Which of the crystals of space group P3m1 that contain carbon has the wanted band gap?

Exercise: which of 10 crystals of space group P3m1 that contain carbon has a band gap of 2.40 eV, within 0.06 eV? The band gap is calculated with PBE0 in VASP 6.6.1, one candidate at a time. The structures used here come from an earlier relaxation with PBEsol.

Each candidate comes with a known mean atomic mass, shown in the table.

| candidate | mean atomic mass (u) |
|---|---|
| In2CS | 68.4 |
| Ga2CS | 45.9 |
| SiSnC2 | 42.7 |
| SiC | 20.0 |
| TiSi2C3 | 23.3 |
| Sc2CS | 33.5 |
| Al2CS | 24.5 |
| SnC | 65.4 |
| SiPbC2 | 64.8 |
| TiSiC2 | 25.0 |

Among crystals of space group P3m1 that contain carbon, a higher mean atomic mass mostly goes with a smaller band gap. This is known from earlier results, and it guides our choice.

For SiSnC2, the first candidate, we get 2.60 eV. We are too high. A crystal with a higher mean atomic mass should help. Ga2CS has 45.9 u and gives 2.77 eV. For Ga2CS the value moved the wrong way. The rule of thumb fails here. The mean atomic mass alone does not decide the result. We continue. We are too high. A crystal with a higher mean atomic mass should help. SnC has 65.4 u and gives 2.43 eV. The search ends here, since this crystal is the one we looked for.